The task was to find the biaxial strain in the (001) plane at which the density of Ga2AsCl (Pmn2_1) reached 4.026 g/cm³, within 0.008 g/cm³. This was determined with PBEsol calculations in VASP. The calculations could be set up at -2, -1, 0, +1 and +2 % and at no other settings.

The starting point was 0 %. The result was 3.989 g/cm³.

It was known that stretching a crystal usually lowers its density. As the current value was too low, the search moved to -1 %, which gave 4.029 g/cm³.

The tolerance was met, and the search ended here.